The aim was to find the thickness of a film with (0001) faces at which the density of states near the Fermi level of VGe2 (P6_222) reached 0.81 states/eV per atom, within 0.01 states/eV per atom. This was done with PBEsol calculations in VASP. The calculations were restricted to the settings 4.4, 6.6, 8.8 and 10.9 Å, and no other values were accessible.

The search began at 4.4 Å, which gave 0.95 states/eV per atom. Since the first run was at the limit of the range and gave too high a value, every remaining candidate lay on one side of it. The following run used 6.6 Å and returned 0.94 states/eV per atom.

That step moved towards the target without reaching it, and a run further on, at 10.9 Å, gave 0.78 states/eV per atom. The results at 6.6 Å and 10.9 Å bracketed the target, and a run at 8.8 Å, between them, gave 0.81 states/eV per atom. The search was therefore finished, having reached 0.81 states/eV per atom within the tolerance.

The complete sequence of runs is summarised in the table that follows.

\begin{tabular}{lr}
\hline
thickness (Å) & DOS within 0.2 eV of the Fermi level (states/eV per atom) \\
\hline
4.4 & 0.95 \\
6.6 & 0.94 \\
10.9 & 0.78 \\
8.8 & 0.81 \\
\hline
\end{tabular}